Share of Se replaced by S and the volume per atom of VCu3Se4 (P-43m): locating a target value

Exercise: at which share of Se replaced by S does the volume per atom of VCu3Se4 (P-43m) reach 20.4 Å³, within 0.1 Å³? We answer this with calculations using PBEsol in VASP. Only the following settings can be computed: 0, 25, 50, 75 and 100 %.

Start with 50 %. The calculation returns 19.9 Å³.

We are too low, but one run cannot show the way. The next run is at 75 %. It gives 19.3 Å³.

A straight line through the last two runs reaches the target at about 29 %. The nearest setting available is 25 %. It gives 20.4 Å³.

The result lies within the tolerance. We are done after three runs.